Target: a volume per atom of 28.99 Å³ for AlSb (zinc blende), within 0.07 Å³. Setting: biaxial strain in the (001) plane. Method: r2SCAN in GPAW. Calculations are available only at -1.5, 0, +1.5 and +3 %.

A first run at +3 % yields 30.31 Å³.

So far the value is too high. The next setting is 0 %, chosen because stretching a crystal usually gives it more volume. It gives 29.43 Å³.

A linear estimate from the last two runs gives about -1.5 %. We run at -1.5 %, the closest setting, and obtain 28.95 Å³.

This value is close enough to 28.99 Å³. The search is complete after three runs.

The following table gives every run in sequence.

```
strain (%)	volume per atom (Å³)
3	30.31
0	29.43
-1.5	28.95
```